Finding the biaxial strain in the (0001) plane that gives W2Mo2Se5S3 (P3m1) the wanted density

This memo describes a search for the biaxial strain in the (0001) plane at which W2Mo2Se5S3 (P3m1) has a density of 7.632 g/cm³, within 0.020 g/cm³. Each run is a calculation with PBE+D3(BJ) in VASP. Calculations can be run only at the following settings: -1.6, -0.8, 0, +0.8 and +1.6 %.

The first run, at 0 %, gives 7.727 g/cm³.

So far the result is too high. It is known that stretching a crystal usually lowers its density, and this points to +0.8 % as the next setting. That run gives 7.623 g/cm³.

The value falls within the tolerance of the target, which completes the search in two runs.

An interpolation between the runs gives about +0.731 % as the setting for exactly 7.632 g/cm³.